**Steering the mean nearest-neighbour distance of BaNi2As2 (I4/mmm) with the pressure**

The mean nearest-neighbour distance of BaNi2As2 (I4/mmm) should come to 2.5768 Å, within 0.0030 Å. The question is which pressure achieves this, and PET-OMat-S calculations in UPET settle it. Runs were possible at a fixed set of values, namely 0, 1.5, 3 and 6 GPa.

We start at 0 GPa. The result is 2.5830 Å. A known effect guides the next step: pressure usually brings the atoms closer together. The value so far is too high. So the search moves to 3 GPa. That run gives 2.5566 Å. The runs at 0 GPa and 3 GPa bracket the target. A run at 1.5 GPa, in between, gives 2.5689 Å. The target of 2.5768 Å sits between two neighbouring settings, 0 GPa and 1.5 GPa. Both results stay outside the tolerance. So the search ends without a hit. The closest result belongs to 0 GPa: 2.5830 Å. A straight line between the two points meets the target at about 0.7 GPa.